### Which of the crystals of space group I-4m2 has the wanted maximum zone-centre phonon frequency without LO shift?

The goal is a maximum zone-centre phonon frequency without LO shift of 445 cm⁻¹, within 30 cm⁻¹. The candidates are 10 crystals of space group I-4m2. We calculate them one after the other with PBE, using VASP 6.6.1. Earlier calculations give the volume per atom of each candidate. The table lists them.

| candidate | volume per atom (Å³) |
|---|---|
| ScNbSi2O8 | 10.649 |
| LaNbSi2O8 | 12.124 |
| YNbSi2O8 | 11.313 |
| RbCd2AsS | 33.203 |
| ZnPb2Se2S | 32.835 |
| Ga3Sb2P | 26.738 |
| Al3As2N | 18.171 |
| Hg3Te2S | 33.420 |
| NbAlSi2O8 | 9.943 |
| CdHg4Te5 | 36.775 |

This rule holds for crystals of space group I-4m2 in earlier results: if the volume per atom is larger, the maximum zone-centre phonon frequency without LO shift is mostly lower. It guides the search. For CdHg4Te5, the first candidate, the maximum zone-centre phonon frequency without LO shift is 137 cm⁻¹. Too low. We move to a smaller volume per atom and choose Ga3Sb2P, whose volume per atom is 26.738 Å³. The result is 304 cm⁻¹. The linear estimate for the volume per atom is about 18.264 Å³. No crystal left matches it exactly. Al3As2N comes closest with 18.171 Å³ and gives 481 cm⁻¹. We made three runs toward the target of 445 cm⁻¹. None of them found the wanted crystal. By the search rule and these results, its volume per atom should be between 18.171 Å³ and 26.738 Å³. There is no untried candidate in this range. The closest was Al3As2N, with 481 cm⁻¹.